At which biaxial strain in the (001) plane does the band gap of Ga2O3 (C2/m) come to 1.95 eV, within 0.03 eV? This is answered with calculations using LDA in SIESTA. The crystal structures had been relaxed with r2SCAN before these calculations. The choice is limited to 0, +1.2, +2.4 and +3.6 %, because runs were possible only at these settings.

Starting at 0 % gives a value of 2.10 eV. With the first run at the limit of the range and its value too high, only the settings on the far side were left to try. +2.4 % came next and gave 1.75 eV.

A linear estimate based on the last two runs points to about +1.0 %. We therefore run at +1.2 %, the closest available setting, and obtain 1.96 eV. This meets the target within the tolerance, which ended the search.